This search looked for a crystal among 12 films with (001) faces whose density of states near the Fermi level was 0.53 states/eV per atom to within 0.02 states/eV per atom. Each candidate was calculated separately with PBEsol in VASP.

Values of mean nearest-neighbour distance for each candidate, taken from earlier calculations, were as follows.

```json
[
  {"candidate": "MgAl2Cu(001)", "crystal structure": "Cmcm", "film": "7.0 Å", "mean nearest-neighbour distance (Å)": 2.480},
  {"candidate": "Ta4GaSe8(001)", "crystal structure": "F-43m", "film": "10.3 Å", "mean nearest-neighbour distance (Å)": 2.481},
  {"candidate": "TiW4(001)", "crystal structure": "C2/m", "film": "8.2 Å", "mean nearest-neighbour distance (Å)": 2.589},
  {"candidate": "MnO(001)", "crystal structure": "rock salt", "film": "17.4 Å", "mean nearest-neighbour distance (Å)": 2.156},
  {"candidate": "Ni3PdSi4(001)", "crystal structure": "–", "film": "11 Å, Pd at the surface", "mean nearest-neighbour distance (Å)": 2.276},
  {"candidate": "CoPd(001)", "crystal structure": "–", "film": "9 Å, Pd at the surface", "mean nearest-neighbour distance (Å)": 2.483},
  {"candidate": "CuAsS(001)", "crystal structure": "Pnma", "film": "8.1 Å", "mean nearest-neighbour distance (Å)": 2.200},
  {"candidate": "Mg4Ni3(001)", "crystal structure": "C2/m", "film": "16.0 Å", "mean nearest-neighbour distance (Å)": 2.461},
  {"candidate": "CrO2(001)", "crystal structure": "P4_2/mnm", "film": "7.2 Å", "mean nearest-neighbour distance (Å)": 1.776},
  {"candidate": "MnAu2(001)", "crystal structure": "I4/mmm", "film": "8.6 Å", "mean nearest-neighbour distance (Å)": 2.739},
  {"candidate": "Al2Cu(001)", "crystal structure": "–", "film": "12 Å, Cu at the surface", "mean nearest-neighbour distance (Å)": 2.601},
  {"candidate": "HfNbN2(001)", "crystal structure": "Pmmn", "film": "15.8 Å", "mean nearest-neighbour distance (Å)": 2.189}
]
```

The choice was guided by earlier results for films with (001) faces: in most of them, a larger mean nearest-neighbour distance came with a higher density of states near the Fermi level. MnO(001) was calculated first and gave 0.48 states/eV per atom. The result was below the target, so the next candidate had a larger mean nearest-neighbour distance. This was CuAsS(001) (2.200 Å), which gave 0.53 states/eV per atom. This crystal was within the tolerance of the target, and the search ended after two runs.